The share of N replaced by P at which Ge3Sn3N8 (P-6) reaches a chosen shear modulus

At which share of N replaced by P does the shear modulus of Ge3Sn3N8 (P-6) reach 21.1 GPa, within 1.0 GPa? Calculations with PET-MAD-S 1.6 in UPET answer this. Runs are possible at 25, 62.5, 75 and 100 % and at no other setting.

We start at 75 %. The result is 27.7 GPa.

Too high so far. To learn which way the value moves, we make a second run at 100 %, which gives 20.8 GPa.

The search is therefore complete after two runs, with the result within the tolerance.

The exact value of 21.1 GPa would lie at about 98.9 %, by interpolation between the runs.